This search looks for the biaxial strain in the (001) plane that gives CsRbCl2 (P4/mmm) a density of 3.586 g/cm³, with a tolerance of 0.009 g/cm³. All runs use PET-MAD-S 1.6 in UPET 0.3.1. The available settings are limited to -1, 0, +1 and +2 %.

The first run, at 0 %, gives 3.643 g/cm³.

So far the value was too high. The next setting, +1 %, lies on the side indicated by the fact that stretching a crystal usually lowers its density. Its result was 3.581 g/cm³. The value is close enough to the target, so no further run is needed. The search took two runs.